Density search among crystals of space group F-43m

Goal: a density of 3.255 g/cm³, within 0.300 g/cm³, among 9 crystals of space group F-43m. Method PBEsol, program GPAW 26.7.0, one crystal per run. Mean atomic mass of each candidate, already known:

| candidate | mean atomic mass (u) |
|---|---|
| KSrHfBiO6 | 61 |
| CuAgPdSn | 99 |
| TiAlAgIr | 94 |
| MgAgHgSn | 113 |
| KMg2Ga | 39 |
| MgZnAgSi | 56 |
| AlCu2Ag | 65 |
| WSiO4 | 46 |
| CdAu2Sn | 156 |

The choice of candidates relies on earlier results for crystals of space group F-43m, in which a higher mean atomic mass has mostly come with a higher density.

Start with CuAgPdSn: 10.353 g/cm³. Too high, so the search moves to a lower mean atomic mass. KMg2Ga, with 39 u, gives 2.588 g/cm³. Linear estimate: mean atomic mass about 44 u. Closest remaining candidate WSiO4 (46 u): 3.435 g/cm³. This is the crystal sought. Search closed.